At which biaxial strain in the (100) plane does the density of SiGe (Imm2) come to 4.036 g/cm³, within 0.008 g/cm³? Calculations with PET-OMAD-S in UPET are used to answer this. Calculations are available only at the following settings: -2.25, -1.5, -0.75 and 0 %.

A first calculation at -0.75 % gives 3.982 g/cm³.
The next run uses -2.25 % and gives 4.059 g/cm³. This choice follows from the value so far being too low, since stretching a crystal usually lowers its density.
The last two runs, joined by a straight line, point to about -1.80 %. The nearest setting that can be used is -1.5 %, giving 4.021 g/cm³.
No setting meets the tolerance. The neighbouring settings -2.25 % and -1.5 % give results on either side of the target of 4.036 g/cm³, but neither is close enough. The nearer is -1.5 %, at 4.021 g/cm³, and linear interpolation between the two places the target at about -1.80 %.

Below, the runs set out above are listed in full, in the order in which they were made.

```json
[
  {"strain (%)": -0.75, "density (g/cm³)": 3.982},
  {"strain (%)": -2.25, "density (g/cm³)": 4.059},
  {"strain (%)": -1.5, "density (g/cm³)": 4.021}
]
```